The ionisation energy of films with (11-20) faces that contain carbon: picking a crystal that meets a target

Our goal is a crystal with an ionisation energy of 4.757 eV, allowing 0.020 eV either way. There are 9 films with (11-20) faces that contain carbon to choose from, and each calculation, done with LDA in GPAW 26.7.0, covers one of them.

We start from the mean nearest-neighbour distance of the candidates, which earlier calculations provide:

```
candidate         crystal structure   film  mean nearest-neighbour distance (Å)
Si2GeSnC2(11-20)               P3m1  6.9 Å                                1.960
SiGe2C(11-20)                   R3m  3.5 Å                                1.978
GeSn2C(11-20)                   R3m  3.9 Å                                2.190
Si2GeC(11-20)                  P3m1  3.4 Å                                1.974
Si3Ge2C(11-20)                 P3m1  3.6 Å                                2.066
Ge3C(11-20)                     R3m  3.6 Å                                1.999
Si2Ge5C(11-20)                 P3m1  9.4 Å                                2.195
NaCNO(11-20)                    R3m  6.9 Å                                1.467
Y3C2Br(11-20)                 P-3m1  7.2 Å                                2.362
```

This trend holds for films with (11-20) faces that contain carbon in earlier results: a larger mean nearest-neighbour distance mostly comes with a lower ionisation energy. It helps us decide which candidate to try.

The first candidate is SiGe2C(11-20). Its ionisation energy comes out as 5.037 eV. Too high a result points to a larger mean nearest-neighbour distance, and Si3Ge2C(11-20), at 2.066 Å, is calculated next, yielding 5.127 eV. So Si3Ge2C(11-20) did not behave as the rule of thumb predicts. The mean nearest-neighbour distance does not tell the whole story, but we continue the search. Since the result exceeds the target, the next candidate has a larger mean nearest-neighbour distance. This is GeSn2C(11-20) (2.190 Å), which gives 4.756 eV. The result is close enough, so the search can stop here with this crystal.